Finding the biaxial strain in the (010) plane that gives Si2GeO6 (C2) a target volume per atom

At which biaxial strain in the (010) plane does the volume per atom of Si2GeO6 (C2) reach 13.78 Å³, within 0.05 Å³? You answer this with PBE calculations in GPAW 26.7.0. Only the settings 0, +1.2, +2.4 and +3.6 % are available for runs.

At 0 %, the first calculation yields 13.66 Å³. The current value is too low. From physics we know that stretching a crystal usually gives it more volume, so +1.2 % is the sensible next choice. It yields 13.93 Å³. None of the available settings works. The results for 0 % and +1.2 % enclose the target of 13.78 Å³, and both lie outside the tolerance. Of the two, 0 % comes closest with 13.66 Å³. A linear estimate places the target at about +0.5 %.